**Determination of the pressure at which CdSe (zinc blende) attains a target band gap**

For CdSe (zinc blende), the pressure giving a band gap of 0.53 eV, with a tolerance of 0.02 eV, was searched for. The calculations were carried out at the PBE level using the unnamed code. Runs are available at -2, -1, 0, 0.9, 2.1, 4.5, 9, 15, 22.5 and 30 GPa only.

The first run, at 0 GPa, gave 0.49 eV. The first value lies below the target. To establish which way to proceed, a second run was carried out at 2.1 GPa. The result was 0.58 eV. Drawing a straight line through the last two points yields about 0.93 GPa for the target. The next run was therefore performed at 0.9 GPa, giving 0.53 eV. The target of 0.53 eV is thus met within the tolerance, and the search is ended after three runs.

A record of the runs, in the order in which they were made, is given below.

```
pressure (GPa)	band gap (eV)
0	0.49
2.1	0.58
0.9	0.53
```